## Searching films that contain tin for a target surface energy

Using SevenNet-l3i5 in SevenNet 0.13.0, we calculated the surface energy for one candidate at a time in order to find which of 12 films that contain tin reaches 0.169 J/m² within 0.040 J/m². The table below gives the mean nearest-neighbour distance of every candidate as known from previous calculations.

```
candidate       crystal structure    film  mean nearest-neighbour distance (Å)
AuSn(10-10)             NiAs type   7.5 Å                               2.8340
SnGeSiC(11-20)               P3m1   5.6 Å                               2.0457
SnSe(110)               rock salt  12.6 Å                               2.8315
SnPbTe2(110)               P4/mmm  12.7 Å                               3.0525
PbSnS2(110)                P4/mmm  11.8 Å                               2.6662
SnSiO4(100)                Pmn2_1   5.9 Å                               1.7780
Sn2TeSe(11-20)               R-3m  10.8 Å                               2.9379
Ni3Sn(0001)              P6_3/mmc   8.4 Å                               2.5471
Mn3Sn(0001)              P6_3/mmc   4.3 Å                               2.5853
GeSnO4(001)                I4_1/a   8.2 Å                               1.8538
BaSn(001)                    Cmcm   7.1 Å                               3.2886
Sc2Ni2Sn(100)              P4/mbm   7.1 Å                               2.5742
```

Earlier data for films that contain tin suggest that the mean nearest-neighbour distance and the surface energy vary in opposite directions: where the mean nearest-neighbour distance is larger, the surface energy is mostly lower. The choice of candidates followed this pattern.

The search started with GeSnO4(001), yielding 0.503 J/m².

The result lies above the target. The next candidate, SnGeSiC(11-20), has a larger mean nearest-neighbour distance (2.0457 Å) and gave 0.861 J/m².

The calculation for SnGeSiC(11-20) moved the result in the wrong direction, showing that other factors besides the mean nearest-neighbour distance play a part. The search went on. With the result above the target, the search moved to AuSn(10-10), whose mean nearest-neighbour distance is larger at 2.8340 Å, and obtained 0.324 J/m².

Fitting a straight line to the last two results suggests a mean nearest-neighbour distance of roughly 3.0615 Å. SnPbTe2(110), at 3.0525 Å, is the closest of the candidates left and gave 0.135 J/m².

This crystal thus satisfies the target of 0.169 J/m² and concludes the search.